## Finding the biaxial strain in the (001) plane at which Cu4SeSO2 (P2) reaches a given volume per atom

The question is at which biaxial strain in the (001) plane the volume per atom of Cu4SeSO2 (P2) reaches 13.793 Å³, within 0.020 Å³. I answered it with PBEsol calculations in Quantum ESPRESSO 7.5. The available settings for runs are -2.25, -1.5, -0.75 and 0 %, and no others.

I started at 0 %, which gives 14.164 Å³.

The value so far is too high. Since stretching a crystal usually gives it more volume, the next run was -1.5 %, which gave 13.906 Å³.

From a straight line through the last two points, the target falls at about -2.16 %. At -2.25 %, the nearest setting, the result is 13.787 Å³.

That is close enough to 13.793 Å³, so no further runs are needed.